This search uses PBE in CP2K 2026.2 to calculate the density of states near the Fermi level of 9 films with (100) faces that contain germanium, one at a time, until one comes to 0.549 states/eV per atom within 0.010 states/eV per atom. The table below shows each candidate's mean nearest-neighbour distance, as found in earlier calculations.

| candidate | crystal structure | film | mean nearest-neighbour distance (Å) |
|---|---|---|---|
| YGe(100) | Cmcm | 8.6 Å | 2.809 |
| Ti2WSi3Ge3(100) | – | 8 Å, Ge at the surface | 2.586 |
| NiRuGe2(100) | P2_1 | 14.3 Å | 2.443 |
| Ni3Pd5Ir2Ge10(100) | – | 9 Å, Ir at the surface | 2.460 |
| NiPdGe2(100) | – | 9 Å, Ni at the surface | 2.428 |
| TiGeSb(100) | – | 7 Å, Sb at the surface | 2.704 |
| Ti2Ge2BiSb(100) | – | 7 Å, Bi at the surface | 2.720 |
| Co2Ni3Pd5Ge10(100) | – | 9 Å, Co at the surface | 2.405 |
| PtGe(100) | Pnma | 5.8 Å | 2.510 |

Previous results for films with (100) faces that contain germanium point to a simple pattern. Where the mean nearest-neighbour distance is larger, the density of states near the Fermi level is mostly higher as well, and the search follows that. For the first candidate, YGe(100), the calculated density of states near the Fermi level is 0.910 states/eV per atom. The result is above the target. Moving to a smaller mean nearest-neighbour distance, we try Ni3Pd5Ir2Ge10(100) (2.460 Å), which gives 0.534 states/eV per atom. Too low, so the next pick has a larger mean nearest-neighbour distance. That is PtGe(100), at 2.510 Å, and it comes out at 0.591 states/eV per atom. The results so far, together with the search rule, narrow the wanted mean nearest-neighbour distance to between 2.460 Å and 2.510 Å. Unfortunately, no candidate left to try falls there, so the search ends here. The closest value we saw was 0.534 states/eV per atom, for Ni3Pd5Ir2Ge10(100).